Here is the search for a Fermi velocity of 2.7 ×10⁵ m/s, within 0.1 ×10⁵ m/s, among 8 crystals of space group P-6m2. The Fermi velocity was calculated for one candidate at a time, with PBE in Quantum ESPRESSO.

The table below gives the mean nearest-neighbour distance for each candidate, taken from earlier calculations.

| candidate | mean nearest-neighbour distance (Å) |
|---|---|
| Mn2CdSb | 2.76 |
| CoRu2Mo | 2.61 |
| CoNi2Pd | 2.49 |
| BaPbP | 3.13 |
| MnMoN2 | 2.12 |
| SrPbP | 3.07 |
| CaPbP | 3.00 |
| Mn2SbAs | 2.61 |

Past results for crystals of space group P-6m2 show the mean nearest-neighbour distance and Fermi velocity rising together for the most part, with a larger mean nearest-neighbour distance generally meaning a higher Fermi velocity. That shaped the order of the search.

1. CoRu2Mo was calculated first and gave a Fermi velocity of 3.5 ×10⁵ m/s.
2. With the result too high, I turned to CoNi2Pd, which has a smaller mean nearest-neighbour distance (2.49 Å), and obtained 2.7 ×10⁵ m/s.

This crystal fits the target, so no further candidates needed checking.